**Selection of a crystal with a required longitudinal speed of sound from crystals that contain molybdenum**

From a set of 10 crystals that contain molybdenum, a crystal with a longitudinal speed of sound of 6.037 km/s (tolerance 0.100 km/s) is sought. The calculations are carried out with SevenNet-0 in SevenNet 0.13.0, for one candidate at a time.

Earlier calculations provide the volume per atom for every candidate, as given in the following table.

| candidate | structure | volume per atom (Å³) |
|---|---|---|
| NbMo2 | I4/mmm | 16.728 |
| CoCuMo2 | P4/mmm | 13.132 |
| Co2Ru3Mo3 | R32 | 13.847 |
| MoN | WC type | 10.261 |
| La2FeMoSi2 | P-4m2 | 21.554 |
| Nb2Mn3Mo | R-3m | 14.460 |
| MoB2 | P6/mmm | 8.893 |
| TiMoN2 | Pmm2 | 10.003 |
| TaNbMo4 | F-43m | 17.358 |
| AlRhMo | Pmmm | 17.567 |

Previous results for crystals that contain molybdenum suggest that the longitudinal speed of sound is mostly lower when the volume per atom is larger, and the candidates are chosen accordingly. The search begins with Co2Ru3Mo3, for which the calculated longitudinal speed of sound is 5.696 km/s. With the value too low, CoCuMo2 is chosen next for its smaller volume per atom of 13.132 Å³. The calculation returns 6.006 km/s. With this result inside the tolerance, the crystal sought has been found after two runs.